# Crystals that contain arsenic selected by Debye temperature

Among 13 crystals that contain arsenic, one with a Debye temperature of 287 K within 20 K is sought. Candidates are calculated one after another using GFN1-xTB in tblite.

Already known for all candidates is the mean atomic mass, shown in the table below.

| candidate | structure | mean atomic mass (u) |
|---|---|---|
| Al5AsP4 | Cm | 33.37 |
| Al4As3P | P3m1 | 45.46 |
| AlGaInAs3 | P1 | 72.72 |
| B3AsPN | Cm | 25.39 |
| Al2GaAs3 | Cc | 58.08 |
| In3AsP2 | I-4m2 | 80.22 |
| AlGa3In2As3P3 | Cm | 65.29 |
| Al2Ga2SbAs3 | Cm | 67.49 |
| In5As2P3 | Imm2 | 81.69 |
| Al4As3P | Pc | 45.46 |
| B4SbAs2P | R3m | 43.23 |
| Al2Ga2SbAsP2 | Pm | 56.51 |
| In3As2P | I-4m2 | 87.55 |

In earlier work on crystals that contain arsenic, crystals with a higher mean atomic mass were mostly found to have a lower Debye temperature. The search uses this tendency to select candidates.

The first candidate is Al2Ga2SbAs3, with a Debye temperature of 263 K. The value lies below the target. The search therefore moves to AlGa3In2As3P3, with a lower mean atomic mass of 65.29 u, and obtains 295 K. With its result inside the tolerance, this crystal is the one sought, and no further candidates are examined.